Finding the strain along [111] under uniaxial stress that gives Fe (bcc) the wanted mean nearest-neighbour distance

The task is to find the strain along [111] under uniaxial stress at which the mean nearest-neighbour distance of Fe (bcc) reaches 2.385 Å, within 0.003 Å. We answer this with PBEsol calculations in GPAW. Calculations are limited to this set: -2.4, -1.6, -0.8 and 0 %.

The first setting is −0.8 %, which gives 2.405 Å.
A value that is too high has to be corrected, and because stretching a crystal usually moves its atoms apart, the correction means going to −1.6 %. That run gives 2.385 Å.
That falls within the tolerance, so the search is finished.